**Searching crystals that contain phosphorus for a target bulk modulus**

We seek, among 10 crystals that contain phosphorus, a crystal whose bulk modulus equals 224 GPa to within 4 GPa. Each candidate is computed in turn with PET-OMAD-S in UPET.

The table below lists the volume per atom of each candidate, known from earlier calculations.

```
candidate,structure,volume per atom (Å³)
Ba2InPO6,P4/mmm,13.1
Al2Pt4P3I3,P3m1,20.6
Al2InAsP2,Cm,22.7
AlIn2P3,I-4m2,23.6
B2PN,P-4m2,8.7
B5Sb2P3,R3m,14.0
Ga4PN3,P-43m,13.3
In2PbP2,Cmcm,24.0
MoAsP,Cmc2_1,15.5
GaP,R-3m,20.1
```

The choice of candidates relies on a trend from earlier results for crystals that contain phosphorus: a larger volume per atom mostly goes with a lower bulk modulus.

The first candidate, B5Sb2P3, gives a bulk modulus of 134 GPa.

A smaller volume per atom is needed, and B2PN (8.7 Å³) is calculated next, returning 223 GPa.

The result matches the target of 224 GPa, so this crystal is the one sought.